### Finding a target density among crystals that contain oxygen

This search looked among 14 crystals that contain oxygen for one with a density of 7.758 g/cm³, within 0.200 g/cm³. Candidates were calculated one after another using PBE in VASP.

Each candidate's mean atomic mass was known beforehand, as listed here.

\begin{tabular}{lrr}
\hline
candidate & structure & mean atomic mass (u) \\
\hline
ZnCuO2 & Pmc2\_1 & 40 \\
ZrTi2MoO8 & C222 & 34 \\
CeGd2O3 & I-4m2 & 84 \\
Hf2Sn3O10 & R-3m & 58 \\
TiTa2RuO8 & P2/m & 53 \\
HfGe3O8 & Pmmm & 44 \\
LaLuAl2O6 & Imm2 & 46 \\
Ba2SrTi3O9 & P-3m1 & 43 \\
ZrSiO4 & P-3m1 & 31 \\
MgZn2SnO4 & P-42m & 42 \\
Hf4Ti2SiGeO16 & Pmmm & 49 \\
SrCaZr2O6 & Cmmm & 41 \\
NbCrO4 & Cmmm & 35 \\
FeCO3 & R-3c & 23 \\
\hline
\end{tabular}

Among crystals that contain oxygen, a higher mean atomic mass mostly went with a higher density in earlier results, and the search made use of this. The search started from NbCrO4, which gave 5.255 g/cm³. The value fell short of the target, so the search moved to a higher mean atomic mass, taking Hf2Sn3O10 (58 u). It gave 8.637 g/cm³. The straight line through the two latest results met the target at a mean atomic mass of about 52 u, and TiTa2RuO8, at 53 u, was the nearest candidate left. It gave 7.695 g/cm³. This crystal satisfied the target within the tolerance, and no further candidates were checked.